### Finding a target minimum direct gap among crystals that contain oxygen

Which of these 14 crystals that contain oxygen has a minimum direct gap of 3.427 eV, to within 0.100 eV? We find out by calculating candidates one after another with PBEsol in Quantum ESPRESSO.

The mean atomic mass of each candidate is already known and is listed below.

| candidate | mean atomic mass (u) |
|---|---|
| TaPb2BiO6 (C2/m) | 90.0 |
| TaAlO4 (Pbcn) | 45.3 |
| Al2Ga2SiO8 (Cm) | 26.9 |
| ZrSnPb2O6 (Cm) | 72.0 |
| ZrPb4O6 (R-3c) | 92.4 |
| NbGaPb2O6 (P4/mmm) | 67.3 |
| BaCdW2O8 (I-4) | 62.1 |
| Sr3HfTiO7 (I4mm) | 50.1 |
| Ba2CaB2O6 (R-3m) | 39.3 |
| MgSO4 (Cmcm) | 20.1 |
| Zr2HfO6 (I4/mmm) | 50.8 |
| LiLaTa2O7 (I-4m2) | 56.3 |
| Ba4Nb2O9 (P6_3/m) | 58.6 |
| Rb6CuAuO2 (P-6m2) | 80.5 |

Earlier results for crystals that contain oxygen show that a higher mean atomic mass mostly goes with a smaller minimum direct gap. We use that to guide the choice.

Starting with TaPb2BiO6, we get a minimum direct gap of 2.141 eV. Too low. Next is NbGaPb2O6, whose mean atomic mass is lower at 67.3 u, and it gives 1.141 eV. That went the wrong way. NbGaPb2O6 does not follow the rule of thumb, which tells us mean atomic mass is not all that counts. On with the search. We fell short, so the next pick has a lower mean atomic mass. That is Al2Ga2SiO8, with 26.9 u, giving 3.400 eV. So this is the one, and the search ends here.